Setting the film height of WMoO6 (single layer) by adjusting the biaxial strain in its plane

We look for the biaxial strain in its plane that brings the film height of WMoO6 (single layer) to 6.603 Å, allowing a deviation of 0.020 Å. Each run uses PBE in CP2K. The available settings are -2.4, -1.2, 0, +1.2 and +2.4 %, and no other values can be run.

The first run, at 0 %, gives 6.487 Å.

The first result falls short of the target. A second point is needed to see the direction, so we calculate at -2.4 % and get 6.727 Å.

The linear estimate from the last two runs is about -1.2 %. The closest setting we can use is -1.2 %, and there the result is 6.593 Å.

The run at -1.2 % gives 6.593 Å, within the allowed range around 6.603 Å. So the answer is -1.2 %, found in three runs.

To close, the runs are gathered in one table, kept in the order in which they were made.

```
strain (%)  height (Å)
0                6.487
-2.4             6.727
-1.2             6.593
```